Adjusting thickness of a film with (0001) faces to reach a target minimum direct gap in MgO (P6_3/mmc)

For MgO (P6_3/mmc), the thickness of a film with (0001) faces is sought at which the minimum direct gap equals 4.021 eV to within 0.008 eV. The minimum direct gap is calculated with r2SCAN using VASP 6.6.1. The structures used here are those obtained from a relaxation with PBE. Calculations could be carried out only at the following settings: 6.3, 8.5, 10.6 and 12.7 Å.

The first run, at 12.7 Å, gave 3.976 eV.

Because the first run was made at the extreme setting and its result was too low, the search can proceed in one direction only. The run at 10.6 Å followed and gave 4.016 eV.

The result agrees with the target of 4.021 eV within the tolerance, so no further runs are needed. The search took two runs.